**Matching a target band gap within crystals of space group R3**

Which of these 8 crystals of space group R3 has a band gap of 7.691 eV, within 0.100 eV? I answered this with PBE0@PBE calculations in GPAW, one candidate after another. The geometries come from an earlier relaxation with LDA. I already have the mean atomic mass for all candidates, as follows.

```
candidate   mean atomic mass (u)
SnPbBi2O6                  83.99
NaLiTaNbO6                 39.98
Li2TaNbO6                  38.37
Mg2SiGeO6                  24.53
NaLiTa2O6                  48.78
ZnCdSn2O6                  51.12
Cd6TeSe5                   99.74
NaLiNb2O6                  31.17
```

I rely on a trend seen in earlier results for crystals of space group R3: those with a higher mean atomic mass mostly have a smaller band gap. My first calculation is for NaLiNb2O6. The result is 5.785 eV. That is too low, so I take a crystal with a lower mean atomic mass: Mg2SiGeO6, with 24.53 u. It gives 7.645 eV. So this is the one, found after two runs.